# Reaching a chosen density in CaCeZr2O7 (Imma) by adjusting biaxial strain in the (100) plane

We want to find the biaxial strain in the (100) plane at which CaCeZr2O7 (Imma) attains a density of 4.96 g/cm³, to within 0.01 g/cm³. This is done with a series of calculations using MACE-MPA-0 in MACE. For this question we are restricted to runs at -1.5, 0, +1.5 and +3 %.

At 0 %, the initial run gives a value of 5.16 g/cm³.

The result up to this point is too high. It is known that stretching a crystal usually lowers its density, so the setting has to be shifted accordingly, and with +3 % the calculation gives 4.96 g/cm³.

With this result inside the tolerance, the search stops, having taken two runs in total.